**Searching crystals that contain indium for a target volume per atom**

The search covers 14 crystals that contain indium. The goal is a volume per atom of 24.954 Å³, within 0.700 Å³. One by one, candidates get an LDA calculation in CP2K 2026.2.

The table below gives the mean atomic mass of each candidate, which is known in advance.

| candidate | mean atomic mass (u) |
|---|---|
| YIn7N8 (P4/mmm) | 62.8 |
| GaInAs2 (Cm) | 83.6 |
| ScAl6Ga4InN12 (P1) | 32.0 |
| InB3As2N2 (R3m) | 40.6 |
| Al4InSb5 (R3m) | 83.2 |
| Y2ScInN4 (C2/m) | 49.2 |
| In5As4N (R3m) | 88.8 |
| In8Te3Se3S2 (P3m1) | 100.1 |
| GaInSeS (P3m1) | 73.9 |
| Al2InAsN4 (P-42m) | 37.5 |
| Al2GaInN4 (P-42m) | 36.8 |
| Al2InSbAs2 (Imm2) | 73.4 |
| InB3AsN3 (Pmm2) | 33.0 |
| Ga2InCuO4 (P-6m2) | 47.7 |

Earlier results give a useful hint, at least for crystals that contain indium. The mean atomic masses and volumes per atom mostly move together. So a candidate with a higher mean atomic mass likely has a larger volume per atom.

1. We start with Ga2InCuO4. The result is 11.592 Å³.
2. Too low. In5As4N has a higher mean atomic mass, namely 88.8 u, so it comes next. It gives 24.989 Å³.

This is the crystal the search was looking for.